The task: among 9 crystals of space group P-3m1, find one with a minimum direct gap of 1.47 eV, within 0.10 eV. Each candidate is calculated in turn with r2SCAN in the unnamed code. The table lists the known mean atomic mass of each candidate:

| candidate | mean atomic mass (u) |
|---|---|
| Mg3Sb2 | 63.29 |
| La2O3 | 65.16 |
| Ba3As2 | 112.37 |
| Ga2S3 | 47.13 |
| BaMg2FeH8 | 20.82 |
| Rb2GeF6 | 39.73 |
| ScAgSe2 | 77.69 |
| RbScS2O8 | 26.88 |
| Ca3P2 | 36.44 |

The choice is guided by earlier results. In crystals of space group P-3m1, a higher mean atomic mass mostly comes with a smaller minimum direct gap.

The first candidate is La2O3. Its minimum direct gap comes out at 4.35 eV. Too high. We move to a higher mean atomic mass and pick Ba3As2 (112.37 u). The result is 0.77 eV. The value is below the target. Next is ScAgSe2, with a lower mean atomic mass of 77.69 u. It gives 1.51 eV. The result matches 1.47 eV within the tolerance. The search among the crystals stops here.